# The strain along [100] under uniaxial stress at which Co3Ni4Cu (P4mm) reaches a given density

This part of the data set asks at which strain along [100] under uniaxial stress the density of Co3Ni4Cu (P4mm) reaches 8.870 g/cm³, within 0.007 g/cm³. The answer comes from calculations with EAM in LAMMPS 22 Jul 2025. The data set contains runs for -2, -1, 0, +1 and +2 %, and for no other settings.

The search starts at 0 %, where the result is 8.883 g/cm³. We know that stretching a crystal usually lowers its density. With the value so far too high, the next run is placed at +2 %. It gives 8.819 g/cm³. Since the results at 0 % and +2 % lie on either side of the target, a run is made at +1 % in between. The result is 8.850 g/cm³. No setting meets the tolerance. The target of 8.870 g/cm³ lies between the results for 0 % and +1 %, which are neighbouring settings, but neither result is close enough. The closest is 0 %, with 8.883 g/cm³. A straight line between the two results reaches 8.870 g/cm³ at about +0.4 %.